For Sc4InN5 (R-3m), a minimum direct gap of 1.39 eV is wanted, with a tolerance of 0.02 eV. The biaxial strain in the (0001) plane is changed from run to run, and the minimum direct gap is calculated each time with PBEsol in SIESTA. It should be kept in mind that runs are possible at -1.5, 0, +1.5 and +3 % and at no other settings.

At −1.5 %, the first run gives 1.21 eV. A value that is too low was found at the first setting, which lies at the edge of the available range. All remaining candidates are on one side of it. +1.5 % is therefore chosen, and the result is 1.46 eV. By a linear estimate through the last two points, about +0.7 % would be needed. The run is therefore made at 0 %, the nearest available setting, and gives 1.34 eV. No available setting gives a result within the tolerance. The target, 1.39 eV, falls between the results of 0 % and +1.5 %, which are adjacent settings. Of these, 0 % comes closest, with 1.34 eV. If a straight line is drawn between the two results, it meets the target at roughly +0.6 %.